I have 12 crystals of space group C2/m that contain oxygen to choose from, and I want one with a minimum direct gap of 0.57 eV within 0.10 eV. I compute the minimum direct gap for one candidate at a time, with PBEsol in the unnamed code. For each candidate, the formation energy from earlier calculations is listed below.

| candidate | formation energy (eV/atom) |
|---|---|
| AlGa2Cu3O6 | -1.618 |
| Y2ScAu3O6 | -2.256 |
| Al4SnO8 | -2.739 |
| Ca2Ge3O8 | -2.268 |
| Ba2Cu2O3 | -1.700 |
| AlGa2Ag3O6 | -1.534 |
| MgSb2O6 | -1.622 |
| BaW2O6 | -2.424 |
| Sr4TiSnO8 | -2.813 |
| GaIn2Cu3O6 | -1.216 |
| AlGa2Au3O6 | -1.455 |
| MgP2O6 | -2.255 |

For crystals of space group C2/m that contain oxygen, the minimum direct gap is mostly smaller where the formation energy is higher, according to earlier results. This guided my choice.

1. Starting with Y2ScAu3O6, I get 2.28 eV for the minimum direct gap.
2. Above target, so the next candidate is MgSb2O6, with a higher formation energy of -1.622 eV/atom. It gives 1.40 eV.
3. The value is above the target. I therefore chose GaIn2Cu3O6, with its higher formation energy of -1.216 eV/atom, and got 0.50 eV.

I therefore ended the search here, since this is the crystal I set out to find.